Finding a crystal with a given minimum direct gap among crystals that contain arsenic

A crystal with a minimum direct gap of 0.886 eV, within 0.100 eV, was sought among 13 crystals that contain arsenic. The minimum direct gap was calculated for one candidate after another with HSE06@PBE in GPAW. Before these calculations, the structures were relaxed with r2SCAN.

The following table lists the mean atomic mass of each candidate, as already known:

| candidate | structure | mean atomic mass (u) |
|---|---|---|
| As3N5 | Imm2 | 36.85 |
| BAs | zinc blende | 42.87 |
| Al5AsP4 | Imm2 | 33.37 |
| K2NaAsCl6 | Fm-3m | 38.88 |
| Al6Sb5As | Cm | 70.47 |
| Ca5Ga2As6 | Pbam | 60.72 |
| GaIn3As2P2 | Cm | 78.25 |
| B2AsP | Pm | 31.88 |
| Mg2Sb3AsO12 | Cmm2 | 37.82 |
| Al5SbAs3P | Cm | 51.24 |
| Al3InSb3As | Cm | 79.50 |
| Cs4ZnAsP | R3m | 100.42 |
| CdGeAs2 | I-42d | 83.72 |

Earlier results for crystals that contain arsenic show that those with a higher mean atomic mass mostly have a smaller minimum direct gap, and this was used to guide the choice of candidates. The first candidate taken was Al6Sb5As, and its minimum direct gap came out as 1.669 eV. Too high a result was obtained, and the next candidate, CdGeAs2, was picked for its higher mean atomic mass of 83.72 u. Its result is 0.245 eV. From a straight line through the last two results, a mean atomic mass of about 77.76 u would be needed. GaIn3As2P2, with 78.25 u, is the closest of those left and gave 0.848 eV. With this value the target of 0.886 eV is reached within the tolerance, and this crystal was taken as the answer after three runs.